The task is to find the biaxial strain in the (0001) plane at which GaN (wurtzite) has a minimum direct gap of 1.87 eV, within 0.01 eV. Calculations with PBEsol in VASP provide the answer. You can run the calculation only at -1.6, -0.8, 0, +0.8 and +1.6 %.

The first run, at 0 %, gives 1.90 eV. This lies too high. To learn which way the value moves, a second run at +0.8 % follows, giving 1.83 eV. None of the available settings works. The results for 0 % and +0.8 % enclose the target of 1.87 eV, and both lie outside the tolerance. Of the two, 0 % comes closest with 1.90 eV. A linear estimate places the target at about +0.34 %.